We look for a crystal among 13 crystals of four elements whose bulk modulus is 178.14 GPa, to within 6.00 GPa. Each candidate is calculated in turn, using SevenNet-0 in SevenNet 0.13.0. The volume per atom of each candidate is known from earlier calculations. The values are listed below.

| candidate | structure | volume per atom (Å³) |
|---|---|---|
| Cd4Hg4SeS7 | Pm | 27.15 |
| ScMn2AlAs | I4mm | 15.77 |
| Li2HfWO6 | R3 | 11.06 |
| BaZr2SnO6 | Pmm2 | 15.37 |
| BaTiSO2 | Pm | 18.33 |
| LuAl2BiO6 | P4/mmm | 10.41 |
| CaMnIrP2 | I-4m2 | 15.39 |
| CoNiRuGe6 | P3m1 | 16.15 |
| ZrHfTi2Si4 | Pm | 16.29 |
| ScPb2SbO6 | Fm-3m | 13.71 |
| NbVCN | P3m1 | 10.42 |
| Na2MnZnSb2 | P-4m2 | 25.08 |
| ZrHfSnO6 | P3m1 | 11.31 |

Within crystals of four elements, the volumes per atom and bulk moduli from earlier results mostly move in opposite directions. A larger volume per atom thus points to a lower bulk modulus. This guides which candidate is tried next.

The first candidate is BaTiSO2. Its bulk modulus comes out as 63.73 GPa.

The target is higher than this result. A candidate with a smaller volume per atom is therefore chosen. LuAl2BiO6, at 10.41 Å³, gives 211.04 GPa.

A straight line through the last two results puts the target at a volume per atom of about 12.18 Å³. Of the crystals left, ZrHfSnO6 comes nearest with 11.31 Å³, and it gives 210.55 GPa.

This is too high. A crystal with a larger volume per atom is next: ScPb2SbO6, with 13.71 Å³. It gives 146.15 GPa.

The search ends here without a match. The results so far and the search rule place the wanted crystal at a volume per atom between 11.31 Å³ and 13.71 Å³. None of the untried candidates has a volume per atom in that range. The closest result was that of ScPb2SbO6, at 146.15 GPa.